Among 10 crystals of space group I-42d, we look for a maximum atomic spin moment of 3.60 μB, allowing a tolerance of 0.10 μB. The maximum atomic spin moment is computed with PBE+U in VASP, one candidate at a time. The volume per atom of each candidate is known from earlier calculations and is listed in the following table.

| candidate | volume per atom (Å³) |
|---|---|
| Cs5FeNi2O6 | 22.6 |
| Rb5Fe2NiO6 | 20.4 |
| EuY2S4 | 21.9 |
| MnBi2F12 | 18.6 |
| MnCr2F12 | 15.4 |
| LiEu4Sb2 | 35.5 |
| MgV2F12 | 15.1 |
| SrGd2Se4 | 25.8 |
| Cs5Fe3O6 | 24.1 |
| Cs2Mn4O9 | 17.4 |

The choice of the next candidate follows a tendency seen in earlier results for crystals of space group I-42d, where a larger volume per atom mostly goes with a larger maximum atomic spin moment.

The first candidate is Cs5FeNi2O6, with a maximum atomic spin moment of 4.10 μB. The value exceeds the target, so we turn to a smaller volume per atom and calculate Rb5Fe2NiO6 (20.4 Å³), which yields 3.58 μB. No further crystals need to be examined, since this one meets the target within the tolerance.